A crystal with a surface energy of 1.20 J/m², within 0.05 J/m², was sought among 11 films that contain indium. The surface energy was calculated for one candidate after another with LDA in SIESTA 5.4.2. Listed below is the mean nearest-neighbour distance of each candidate, taken from earlier calculations.

```
candidate      crystal structure    film  mean nearest-neighbour distance (Å)
InSb(100)                  I-4m2  11.6 Å                                2.997
ScInN2(110)               P4/mmm  11.5 Å                                2.217
In2O3(0001)                 R-3c   4.8 Å                                2.029
InAgAu(11-20)                R3m   4.7 Å                                2.760
InSe(010)                   Pnnm  11.1 Å                                2.736
GaInTeS(100)              Pmn2_1   8.2 Å                                2.583
GaInTe5(100)                 I-4  11.9 Å                                2.696
Sc5InN6(100)                C2/m   6.8 Å                                2.192
InAg3(111)            Cu3Au type   9.6 Å                                2.879
InBi(100)                 P4/nmm   9.8 Å                                3.076
In3Ni2(0001)               P-3m1  15.8 Å                                2.595
```

For films that contain indium, a larger mean nearest-neighbour distance has been found in earlier results to go mostly with a lower surface energy. The choice was guided by this.

First, InSb(100) was calculated, with a result of 0.57 J/m².

Too low a result was obtained, and the next candidate, GaInTeS(100), was picked for its smaller mean nearest-neighbour distance of 2.583 Å. Its result is 0.30 J/m².

For GaInTeS(100), the result went the wrong way, which shows that the mean nearest-neighbour distance does not decide everything. The search was continued from there. To bring the result up, In2O3(0001) was taken next, as its mean nearest-neighbour distance of 2.029 Å is smaller. It gave 1.50 J/m².

A straight line through the last two results puts the target at a mean nearest-neighbour distance of about 2.167 Å. Of the candidates left, Sc5InN6(100) comes nearest (2.192 Å), and it gave 1.62 J/m².

Against the rule of thumb, Sc5InN6(100) took the result further from the target. Evidently the mean nearest-neighbour distance is not the only thing that matters, and the search went on. To bring the result down, ScInN2(110) was taken next, as its mean nearest-neighbour distance of 2.217 Å is larger. It gave 1.23 J/m².

This agrees with the target of 1.20 J/m² within the tolerance, and the search was concluded with this crystal. In total, five runs were made.